Among 11 crystals that contain gallium, we look for a band gap of 1.72 eV, within 0.10 eV, by computing one candidate at a time with rSCAN in GPAW. The crystal structures come from a prior relaxation with PBE. The candidates and their known mean atomic mass are as follows.

| candidate | structure | mean atomic mass (u) |
|---|---|---|
| BaCaAl4Ga4 | Cmmm | 56.42 |
| LuGaO3 | P6_3/mmc | 58.54 |
| Ga2AsP | P3m1 | 61.34 |
| AlGa3In2As6 | C2 | 76.28 |
| GaAs | NiAs type | 72.32 |
| GaAlN2 | P3m1 | 31.18 |
| AlGaInP3 | Imm2 | 50.74 |
| GaInTeSe | C2 | 97.78 |
| Al5GaAs3P3 | P31m | 43.53 |
| Al2GaInN4 | P-42m | 36.82 |
| AlGaInN3 | P3m1 | 42.26 |

The choice of candidates follows a trend seen in earlier results for crystals that contain gallium. In these, a higher mean atomic mass usually comes with a smaller band gap.

The first candidate is Al2GaInN4, whose band gap comes out at 2.27 eV.

This is too high, so we turn to a crystal with a higher mean atomic mass: Al5GaAs3P3, with a mean atomic mass of 43.53 u, gives 1.66 eV.

This crystal fulfils the criterion, which concludes the search.